Selecting a crystal by density of states near the Fermi level from among films that contain yttrium

This workflow searches 9 films that contain yttrium for a density of states near the Fermi level of 0.90 states/eV per atom, accepting results within 0.05 states/eV per atom. Each candidate is calculated in turn with PBE in GPAW. Each candidate's mean nearest-neighbour distance has already been calculated. The values are summarised in the table below.

```
candidate,crystal structure,film,mean nearest-neighbour distance (Å)
LiYAlSi2(100),Imm2,4.0 Å,2.57
Y2C(11-20),R-3m,7.2 Å,2.29
YCu(110),–,"7 Å, Y at the surface",2.93
YMg(110),CsCl type,10.8 Å,3.25
BaY2Si3(100),–,"8 Å, Y at the surface",2.79
LuY(0001),–,"11 Å, Y at the surface",3.43
CaYAgGe(100),C2/m,11.0 Å,2.88
YSb(001),–,"9 Å, Y at the surface",3.05
YScP2(001),–,"11 Å, Y at the surface",2.65
```

Earlier results for films that contain yttrium show that those with a larger mean nearest-neighbour distance mostly have a higher density of states near the Fermi level, and this guides the choice of the next candidate.

First, CaYAgGe(100) is calculated, giving 0.63 states/eV per atom. Since the value is too low, YCu(110) is tried next because of its larger mean nearest-neighbour distance of 2.93 Å. Its result is 0.91 states/eV per atom. The value is close enough to 0.90 states/eV per atom, so this is the crystal required.